### Searching films that contain barium for a target ionisation energy

This section looks for a crystal among 11 films that contain barium whose ionisation energy is 2.803 eV, within 0.100 eV. Candidates are calculated one after another with HSE06 in VASP. Before these calculations, the crystal structures had been relaxed with PBEsol. For each candidate, the band gap is already known from earlier calculations:

```
candidate	crystal structure	film	band gap (eV)
Ba9Sc2GaN9(0001)	–	8 Å, Sc at the surface	1.12
BaS(110)	rock salt	6.7 Å	2.02
BaSrTe2(110)	–	9 Å, Ba at the surface	2.26
BaNiO3(11-20)	P6_3mc	11.2 Å	2.67
Ba2YNbO6(110)	–	9 Å, O at the surface	3.55
Ba2Sn(010)	Pnma	11.1 Å	0.48
Ba5P4(100)	Pnma	8.3 Å	0.99
BaTe(110)	rock salt	12.3 Å	1.94
BaHfN2(11-20)	R3m	3.6 Å	1.87
BaZnAsF(100)	P4/nmm	8.4 Å	1.78
Ba2PtH6(110)	Cmce	8.2 Å	2.96
```

For films that contain barium, earlier results suggest that the ionisation energy is mostly higher where the band gap is larger. Candidates are chosen with this in mind.

First in line is BaTe(110), with an ionisation energy of 4.301 eV.

The result exceeds the target. Moving to a smaller band gap, the next candidate is Ba5P4(100) (0.99 eV), which gives 2.362 eV.

Following a straight line through the previous two results, a band gap of about 1.21 eV should hit the target. The candidate nearest to that is Ba9Sc2GaN9(0001) (1.12 eV), giving 2.869 eV.

Here the search is complete. This is the crystal that matches 2.803 eV.